For BN (wurtzite), the question was which biaxial strain in the (0001) plane would bring the band gap to 5.21 eV, within 0.01 eV. Runs with PBE in FLEUR were made to settle it. Calculations were limited to the settings 0, +0.5, +1 and +1.5 %.

Starting at +1.5 %, we found 5.32 eV. With the first run at the end of the available range and its result too high, every remaining candidate lay on one side. We took +1 % next and obtained 5.29 eV. The linear estimate from the last two runs was about -0.33 %. The closest setting available was 0 %, and it gave 5.22 eV. The result was close enough to 5.21 eV, within the tolerance, and the search stopped here.